**Finding a crystal with a set density among crystals that contain cadmium**

Target: a density of 5.43 g/cm³, with a tolerance of 0.20 g/cm³. Candidates: 11 crystals that contain cadmium. Each is calculated in turn with PBE in VASP. Here are the candidates with their known mean atomic masses:

| candidate | mean atomic mass (u) |
|---|---|
| CdSb2O4 (F-43m) | 59.99 |
| BaCd3Se4 (Cmmm) | 98.81 |
| Be2Cd2O (P4/mmm) | 51.77 |
| Cd3O (R-3m) | 88.31 |
| Cd2TeO (I4/mmm) | 92.10 |
| CdBi3O (Pm-3m) | 151.07 |
| Zn2CdS3 (I-4m2) | 56.56 |
| MgCd3O4 (Pm-3m) | 53.19 |
| MgCd2Se3 (I4/mmm) | 81.01 |
| MgCd5S6 (P-3m1) | 64.89 |
| Cd3Mo (P6_3/mmc) | 108.30 |

For crystals that contain cadmium, earlier results show that the density is mostly higher where the mean atomic mass is higher. We let this guide the search.

First up is CdSb2O4, which gives 5.94 g/cm³.

The last value is too high. A lower mean atomic mass points to Be2Cd2O, at 51.77 u, which gives 5.25 g/cm³.

That matches the target within the tolerance. This crystal is the one we were looking for.